### Determination of the share of As replaced by P at which AlGa4SbAs4 (Cm) attains a target lattice parameter b

The share of As replaced by P at which the lattice parameter b of AlGa4SbAs4 (Cm) reaches 4.0707 Å, within 0.0070 Å, was sought by calculations at the PBEsol level with the unnamed code. Runs are available at 0, 25, 50, 75 and 100 % only.

A first calculation was made at 25 %, yielding 4.0421 Å.

With the value below the target and only one run available, a second point was required. At 0 %, 4.0750 Å was obtained. The target of 4.0707 Å is thus met within the tolerance, and the search is ended after two runs.